## Which of the crystals that contain indium has the band gap we want

Here we have 13 crystals that contain indium, and we want the one whose band gap is 1.046 eV, give or take 0.050 eV. The band gap of each candidate gets calculated with PBE in GPAW 26.7.0, one after the other. Before any of these calculations, the crystal structures had been relaxed with PBEsol, which is another method.

Here is the mean atomic mass of each candidate, which is already known:

| candidate | structure | mean atomic mass (u) |
|---|---|---|
| InPt4Sb | C2/m | 169.5 |
| In2Sb2As3P | Pmm2 | 91.1 |
| Y3Ga2InN6 | Cm | 50.4 |
| GaIn2AsN2 | Imm2 | 67.0 |
| GaInP2 | P-4m2 | 61.6 |
| Na5InS4 | P2_1/m | 35.8 |
| Ga3In5Se8 | C2 | 88.4 |
| ZnIn4CdSe8 | C2 | 90.6 |
| ScInO3 | I4/mcm | 41.6 |
| Ga3In3Sb2N4 | P3m1 | 71.1 |
| GaInTl2Se4 | P2/m | 113.6 |
| ZnIn2Se4 | I-4 | 87.3 |
| Al3Ga3InSb7 | Cm | 89.8 |

Going by earlier results for crystals that contain indium, those whose mean atomic mass is higher mostly have a band gap that is smaller. That steers the next pick.

Starting with Ga3In3Sb2N4, we get a band gap of 0.000 eV.

This undershoots. The search turns to Na5InS4, whose mean atomic mass is lower at 35.8 u. The result is 2.087 eV.

If the change between the last two results were linear, the target would sit at a mean atomic mass of about 53.4 u. Among those left, Y3Ga2InN6 is closest at 50.4 u. It gives 1.309 eV.

From a straight line through the last two results, we'd want a mean atomic mass around 55.3 u. That points to GaInP2 (61.6 u), with a result of 1.043 eV.

Here we have it: this crystal is the one we wanted.